A search was made for the pressure that brought the mean nearest-neighbour distance of Nb2VN3 (P-6m2) to 2.140 Å, within 0.002 Å, using calculations with PET-OMAD-S in UPET. Runs were possible only at the following settings: 0, 4, 8 and 16 GPa.

The search began at 0 GPa, where the result was 2.149 Å.

The current value was too high, and because pressure usually brings the atoms closer together, the search turned to the side this implied. At 4 GPa the result was 2.140 Å. As this was within the tolerance, the search stopped at that point.